Our target is a formation energy of -2.415 eV/atom, with a tolerance of 0.100 eV/atom. The candidates are 16 crystals of four elements. We compute their formation energies one by one with rSCAN in GPAW. Earlier calculations give the volume per atom of each candidate. The table below lists these values.

| candidate | structure | volume per atom (Å³) |
|---|---|---|
| Ba2MgWO6 | Fm-3m | 13.39 |
| AlIn2SbAs2 | P3m1 | 28.59 |
| AlBSbP | P3m1 | 19.43 |
| NaAgIBr | R3m | 28.30 |
| Al6SbAs2P3 | P3m1 | 22.62 |
| Ca2Cu2AsP | P-6m2 | 19.14 |
| In6SbAs2P3 | P3m1 | 28.01 |
| SrTiAl2O6 | R32 | 10.09 |
| Ga4TeSeS2 | Pm | 26.17 |
| ZrAl2PbO6 | I-42m | 10.34 |
| Ba2MgTeO6 | Fm-3m | 13.43 |
| ScAl2GaN4 | P3m1 | 11.66 |
| ZnAl2SiAs4 | I-42m | 22.18 |
| NaLiZn3Te4 | P-43m | 27.63 |
| InBPN | P3m1 | 13.80 |
| ScAlCu2O4 | P-3m1 | 11.31 |

Among crystals of four elements, a larger volume per atom mostly goes with a higher formation energy. This is known from earlier results. It helps us choose the next candidate. The first candidate is ScAl2GaN4. Its formation energy comes out as -1.381 eV/atom. Too high. Next comes SrTiAl2O6, with a smaller volume per atom of 10.09 Å³. It yields -3.063 eV/atom. From the last two points, a straight line predicts a volume per atom of roughly 10.69 Å³. The nearest remaining crystal is ZrAl2PbO6, with 10.34 Å³. It yields -2.807 eV/atom. That value is too low. A larger volume per atom should help, so we try ScAlCu2O4 (11.31 Å³). The result is -2.363 eV/atom. This lies within the tolerance. The search therefore stops at this crystal.